# Solution: tuning the lattice parameter a of HfWN2 (P-6m2) through the share of N replaced by C

I want the share of N replaced by C at which HfWN2 (P-6m2) has a lattice parameter a of 2.95 Å, to within 0.01 Å. To find it, I run PET-OMAD-S calculations in UPET. Runs are only possible at 0, 33.3, 50, 83.3 and 100 %.

At 100 % I obtain 3.02 Å. Starting from the extreme setting gave a value that is too high, so I move inward to 50 %. The result is 2.97 Å. I draw a straight line through the last two results. It meets the target near 30 %, so I run at 33.3 %, the closest setting, and get 2.95 Å. I am now within the tolerance of the target and stop after three runs.